**WMo3Te2Se6 (Pm): setting the band gap by share of Se replaced by S**

The question is which share of Se replaced by S brings the band gap of WMo3Te2Se6 (Pm) to 0.314 eV, within 0.040 eV. Calculations with PBE+D3(BJ) in VASP answer it. The available settings are 0, 33.3, 50, 83.3 and 100 %. No others can be run.

At 83.3 %, the first result is 0.430 eV.

Too high. A probe at 100 % is needed to find the direction. It yields 0.229 eV. Settings 83.3 % and 100 % are neighbours. Their results enclose 0.314 eV. Neither is within the tolerance. The nearest result belongs to 100 %: 0.229 eV. A linear estimate gives about 93 %.